Problem: at which strain along [001] under uniaxial stress does the transverse strain of CaF2 (fluorite) reach -0.20 %, within 0.02 %? We answer this with calculations using PBE in VASP. Runs are possible only at the settings -1, -0.5, +0.5 and +1 %.

We begin at +0.5 %. The result is -0.10 %. The value so far is too high. We know that a crystal that is stretched in one direction usually shrinks across it. This tells us which side to search. The next setting is +1 %, and it gives -0.21 %. That is close enough to -0.20 %. No further run is needed. If we interpolate between the runs, the exact value -0.20 % lies at roughly +0.955 %.